**Searching crystals that contain aluminium for a given effective electron mass**

This search looks for a crystal with an effective electron mass of 0.344 mₑ, within 0.020 mₑ, among 10 crystals that contain aluminium. The effective electron mass is calculated with PBE in ABINIT, one candidate at a time. Earlier calculations provide the starting data. The table lists the band gap for each candidate.

```
candidate,band gap (eV)
CsAlSO (Imma),3.000
Al5AsP4 (R3m),1.327
Al5Ga2BN8 (P3m1),2.947
Sc2AlIn2N5 (Imm2),1.516
AlIn2N3 (Cmc2_1),0.902
YAl4GaN6 (Cm),2.774
AlGaIn2S6 (R3),0.677
Al5GaAs6 (P3m1),1.171
NaAlSi2N4 (I-4),3.018
Al3GaO6 (R3),4.520
```

Earlier results cover crystals that contain aluminium. They show that a larger band gap mostly comes with a larger effective electron mass. The workflow uses this to pick candidates. The search starts with NaAlSi2N4. The result is 0.772 mₑ. The result lies above the target. The search moves to a smaller band gap. The next candidate is AlGaIn2S6, with 0.677 eV. It yields 0.092 mₑ. A straight line through the last two results puts the target at a band gap of about 1.545 eV. Among the remaining candidates, Sc2AlIn2N5 comes nearest, at 1.516 eV. It gives 0.472 mₑ. From the two latest results, a linear estimate puts the target at a band gap of 1.233 eV. The next candidate is Al5GaAs6, whose band gap is 1.171 eV. The calculation gives 0.091 mₑ. The linear estimate through the last two points is a band gap of about 1.400 eV. No remaining candidate matches it exactly. Al5AsP4 is nearest, at 1.327 eV, and gives 0.333 mₑ. This is the crystal the search was looking for. It was found after five runs.